At which pressure does the lattice parameter a of Ba2ZrTiO6 (P4/mmm) come to 5.66 Å, within 0.01 Å? This is found out here by a series of calculations with r2SCAN+SOC, carried out in the unnamed plane-wave code. Runs are restricted to a fixed set of settings, namely 0, 4, 8, 12 and 16 GPa.

To begin with, a calculation is made at 0 GPa. It gives 5.78 Å.

So far the result is too high. It is known that pressure usually shortens the lattice parameters. Accordingly, 8 GPa is tried next, and 5.70 Å is obtained.

The next setting is found with a straight line through the last two runs, which meets the target at about 12.0 GPa. At 12 GPa, the nearest setting available, a value of 5.67 Å is obtained.

The required accuracy has been reached, and the search is finished with three runs.